## Finding the share of W replaced by Mo at which TiWCN (P3m1) reaches a target lattice parameter c

Calculations with PBE in VASP 6.6.1 are used to determine the share of W replaced by Mo at which the lattice parameter c of TiWCN (P3m1) equals 5.5833 Å, within a tolerance of 0.0010 Å. Each run must use one of the following settings: 0, 25, 50, 75 and 100 %.

At 75 %, the calculation yields 5.5910 Å.

The result exceeds the target. With only one run, the direction is not yet known, so 100 % is tried next, giving 5.5838 Å. Since this is within the tolerance, the search is complete.